Li2Te (antifluorite): share of Li replaced by Na required for a given mean nearest-neighbour distance

Task: find the share of Li replaced by Na that brings the mean nearest-neighbour distance of Li2Te (antifluorite) to 3.1415 Å (tolerance 0.0200 Å). Method: PET-OMAD-S, program: UPET. Only the following settings are available for calculation: 0, 25, 62.5, 75 and 100 %.

First run: 25 %, result 2.9068 Å. Too low, direction unknown. Second run at 75 %: 3.0709 Å. From the last two runs, a straight line puts the target near 97 %. Taking the closest setting, 100 %, gives 3.1408 Å. This meets the target 3.1415 Å within the tolerance. The search ends, having taken three runs.